A search among crystals that contain carbon for a chosen mean nearest-neighbour distance

The task: among 11 crystals that contain carbon, find one with a mean nearest-neighbour distance of 1.94 Å, within 0.01 Å. Each candidate is calculated in turn with r2SCAN in VASP. For every candidate, the mean atomic mass is known in advance:

| candidate | structure | mean atomic mass (u) |
|---|---|---|
| Ta2W3C2N3 | Amm2 | 97.95 |
| Si5Ge3C4 | Pm | 33.86 |
| LiCO2 | P2_1/c | 12.74 |
| Hf2NbVC4 | Pmmm | 68.61 |
| WSi2C3 | P3m1 | 46.01 |
| Nb2GeC | R-3m | 67.61 |
| Ta2NbC3 | P-62m | 81.81 |
| Hf2TiWC4 | C2/m | 79.59 |
| Ta2W2CN3 | Imm2 | 97.95 |
| SiC | wurtzite | 20.05 |
| HfV5CN5 | P3m1 | 42.94 |

For crystals that contain carbon, earlier results help. When the mean atomic mass is higher, the mean nearest-neighbour distance is mostly larger as well. The choice follows this trend.

1. The first candidate is HfV5CN5. Its mean nearest-neighbour distance comes out at 2.09 Å.
2. That is too high. So a crystal with a lower mean atomic mass comes next: SiC, whose mean atomic mass is 20.05 u. It gives 1.88 Å.
3. Linear estimate: mean atomic mass near 26.59 u. Of the remaining crystals, Si5Ge3C4 is closest (33.86 u). The calculation gives 1.93 Å.

This is within the tolerance. It is the crystal we were looking for.